# Finding the biaxial strain in the (110) plane at which AgPt3 (Cu3Au type) reaches a target density

The question is which biaxial strain in the (110) plane gives AgPt3 (Cu3Au type) a density of 18.67 g/cm³, with a tolerance of 0.02 g/cm³. PBEsol calculations in the unnamed plane-wave code settle it. The choice is limited to 0, +0.5, +1 and +1.5 %, since calculations are possible at these settings and at no others.

Starting at 0 %, the result is 18.82 g/cm³. It is known that stretching a crystal usually lowers its density. Because the current value is too high, the next run used +1 % and obtained 18.63 g/cm³. The target lies between the results at 0 % and +1 %, so +0.5 % comes next. It gives 18.73 g/cm³. No available setting meets the tolerance. The target of 18.67 g/cm³ falls between the results of the adjacent settings +0.5 % and +1 %, with +1 % the closer at 18.63 g/cm³. By linear interpolation the target would be reached at about +0.80 %.